Out of 11 crystals that contain vanadium, the search looks for one with a volume per atom of 26.619 Å³ ± 0.300 Å³. Each candidate is calculated in turn with PBE+D3(BJ) in VASP.

The mean atomic mass of each candidate is already known and is listed below.

```
candidate,structure,mean atomic mass (u)
V2TeSe2S,P3m1,70
Zr2VSnSe8,P-3m1,82
VSbTe4,P-6m2,114
HfVSe2S2,P-3m1,75
VWTe2SeS,P3m1,100
TaVSnS6,P312,60
VPSe4,P-6m2,66
VWMo2S8,P-6m2,57
NbVAs2Br2,Cm,76
VGaAs2I2,Cm,87
NbVS4,Pm,45
```

The search draws on a tendency seen in earlier results for crystals that contain vanadium, where those with a higher mean atomic mass mostly also have a larger volume per atom.

1. The first calculation, for VWMo2S8, yields 17.098 Å³.
2. This result is too low. A crystal with a higher mean atomic mass is therefore next. This is VSbTe4, with a mean atomic mass of 114 u. It gives 26.661 Å³.

As the result falls within the tolerance, this crystal is the one the search was for.